# Value of share of Ge replaced by C giving a required volume per atom for Si3Ge2Sn (Cm)

Which share of Ge replaced by C gives Si3Ge2Sn (Cm) a volume per atom of 24.05 Å³, within 0.40 Å³? This is determined with rev-vdW-DF2 in CP2K 2026.2. The available settings are limited to 0, 25, 50, 75 and 100 %.

At 100 % the result is 16.34 Å³. The result of the first run, made at an end of the range, is too low. Only settings on one side are left, and 75 % comes next, giving 17.80 Å³. Not far enough yet. A run further on, at 50 %, yields 19.45 Å³. Going further, to 25 %, gives 21.67 Å³. Right direction, too short a step. The next run, at 0 %, gives 23.95 Å³. This meets the target within the tolerance. The search ends after five runs.